**Searching over the pressure for a target change in volume per atom in Ni3Sn4 (C2/m)**

We look for the pressure that brings the change in volume per atom of Ni3Sn4 (C2/m) to -8.3 %, with a tolerance of 0.4 %, using PET-OMat-S calculations in UPET 0.3.1. Calculations can only be run at the following settings: 5, 10, 15 and 20 GPa.

The first run, at 15 GPa, gives -10.9 %. The result is below the target. To find which way to go, we make a second run at 10 GPa, which gives -8.0 %. The target of -8.3 % is met within the tolerance, and the search ends here.